Finding the biaxial strain in the (001) plane that gives TiSi (Pnma) a chosen volume per atom

At what biaxial strain in the (001) plane does the volume per atom of TiSi (Pnma) reach 14.98 Å³, within 0.03 Å³? We answer this with calculations using PET-MAD-S 1.6 in UPET 0.3.1. Only the following settings are available for runs: 0, +0.75, +1.5 and +2.25 %.

The run at 0 % comes first and gives 14.82 Å³.

Because stretching a crystal usually gives it more volume, a result that is too low points toward +1.5 %. Running at +1.5 %, we obtain 15.16 Å³.

The linear estimate from the last two runs is about +0.71 %. The nearest setting we can use is +0.75 %, and it yields 14.99 Å³.

We have reached the target of 14.98 Å³ within the tolerance, which ends the search.

It helps to see all the runs together. The table gives them in the order in which they were done.

| strain (%) | volume per atom (Å³) |
|---|---|
| 0 | 14.82 |
| 1.5 | 15.16 |
| 0.75 | 14.99 |